We want to know the pressure for which the Fermi velocity of InNiPd2 (F-43m) comes to 5.16 ×10⁵ m/s within 0.01 ×10⁵ m/s. Calculations with PBEsol, carried out in Quantum ESPRESSO, will tell us. You are limited to the settings 0, 2, 4 and 6 GPa, and no runs can be made at values in between.

As a starting point we take 0 GPa, and the result is 5.09 ×10⁵ m/s.
Run one took an extreme setting and fell short. Settings on one side are all that is left. Trying 2 GPa gives 5.16 ×10⁵ m/s.
That is close enough to the target of 5.16 ×10⁵ m/s, and the search stops after two runs.